**Finding a target mean nearest-neighbour distance among crystals of space group P3m1**

14 crystals of space group P3m1. Looking for a mean nearest-neighbour distance of 2.138 Å (within 0.030 Å). One calculation per candidate, PBEsol in VASP. Table of candidates with their known mean atomic mass:

```
candidate,mean atomic mass (u)
Hg2SiGeN4,69.74
Al3GaP2N2,30.08
Al7BN8,19.48
SiGeSn3C3,61.61
Al4Pt2Ru2Mo,88.46
Mg4CdS5,36.99
GaIn2As3,87.35
NiCu3Pt,88.88
CaZn2SbP,64.71
TaV2SiC2,55.82
Hg3SeS2,124.14
Mg3Hg3Te5Se,115.97
AlGa5P6,46.79
HfTiWN3,75.37
```

Among crystals of space group P3m1, earlier results link a higher mean atomic mass to a larger mean nearest-neighbour distance in most cases. The choice follows this. Began with Hg3SeS2, which gives 2.566 Å. Over target, so lower mean atomic mass next. Candidate HfTiWN3, mean atomic mass 75.37 u. Result: 2.155 Å. This crystal is the one we wanted. Search done after two runs.